**The share of Al replaced by In at which AlN (zinc blende) reaches a given Young's modulus**

At what share of Al replaced by In does the Young's modulus of AlN (zinc blende) come to 180 GPa, within 9 GPa? This is answered by calculations with r2SCAN, carried out in VASP. Within this data set, results can only be looked up at 0, 25, 50, 75 and 100 %.

At 0 %, the first calculation gives 331 GPa. The first run used a setting at one end of the available range, and its value came out too high. Only settings on one side of it remain, so the next run uses 50 %. It gives 220 GPa. A linear estimate from the last two runs gives about 68 %. The next run is therefore at 75 %, the nearest available setting, and the result is 180 GPa. This meets the target of 180 GPa within the tolerance. The search took three runs in total.